The task is to find the pressure at which MgZn4O5 (R3m) has a minimum direct gap of 1.437 eV, within 0.009 eV, using r2SCAN calculations in VASP 6.6.1. The atoms sit where a prior relaxation with PBEsol placed them. Not every setting is open to calculation. Runs can be carried out at 0, 5, 10 and 20 GPa only.

Starting at 20 GPa, the calculation gives 1.622 eV.

With the first run at a limit of the range and its value too high, the remaining candidates all lie on one side. Trying 10 GPa next gives 1.542 eV.

The last two points, joined by a straight line, suggest about −3.1 GPa. Taking the nearest setting, 0 GPa, the result is 1.440 eV.

Close enough: the search is complete.